### Finding the biaxial strain in the (100) plane that gives AlGa5As3P3 (Pm) a target minimum direct gap

For AlGa5As3P3 (Pm), we search for the biaxial strain in the (100) plane that gives a minimum direct gap of 1.085 eV within 0.004 eV, using PBE+D3(BJ) in GPAW 26.7.0. We take the crystal structures from relaxations carried out with PBE. For this question, the data set offers runs at -2.25, -1.5, -0.75 and 0 % and nowhere else.

The first run, at −1.5 %, gives 1.063 eV. That is too low, and one run does not show which way to go, so a second run follows at −0.75 %. It gives 1.035 eV. Drawing a straight line through the last two results, we expect the target at about −2.09 %. The run at −2.25 %, the nearest option, yields 1.087 eV. The result is close enough to the target, and no further run is needed.